# Looking among crystals that contain titanium for a given formation energy

The target is a formation energy of -0.32 eV/atom, within 0.05 eV/atom, and the candidates are 11 crystals that contain titanium. Calculations with PBE in VASP are run for one of them at a time.

From earlier calculations we already know the mean nearest-neighbour distance of every candidate. They are collected here.

```
candidate            mean nearest-neighbour distance (Å)
ZrTiSi2 (Pmmm)                                      2.71
TiNi2PtSi4 (Pm)                                     2.36
TiZnBi2O6 (P4mm)                                    1.98
TiTa2Nb2C5 (Cm)                                     2.20
TiPbTe3 (Amm2)                                      2.78
TiAl (P4/mmm)                                       2.82
CaTiPd4P4 (C2/m)                                    2.37
ZrTiPb2O6 (Amm2)                                    2.03
HfTiN2 (P-3m1)                                      2.22
Ti2NiRuSi2 (P2_1/m)                                 2.44
ZrHfTiNi3Sn3 (Cm)                                   2.60
```

Earlier results for crystals that contain titanium show that those with a larger mean nearest-neighbour distance mostly have a higher formation energy, and this guides the choice.

The first candidate is TiNi2PtSi4, and its formation energy comes out as -0.43 eV/atom. Too low. The next candidate, CaTiPd4P4, has a larger mean nearest-neighbour distance of 2.37 Å and gives -0.66 eV/atom. The result for CaTiPd4P4 moved away from the target, against the rule of thumb, so the mean nearest-neighbour distance is not all that counts. We continue with the search. Since the value is too low, we pick a candidate with a larger mean nearest-neighbour distance. That is Ti2NiRuSi2, at 2.44 Å, which yields -0.81 eV/atom. Contrary to the rule of thumb, Ti2NiRuSi2 took us further from the target. The mean nearest-neighbour distance alone does not decide the outcome, and we carry on. Since the value is too low, we pick a candidate with a larger mean nearest-neighbour distance. That is ZrTiSi2, at 2.71 Å, which yields -0.51 eV/atom. The result falls short of the target. Next comes TiPbTe3, with a larger mean nearest-neighbour distance of 2.78 Å, and it gives -0.31 eV/atom. The search is complete after five runs, since this crystal meets the requirement.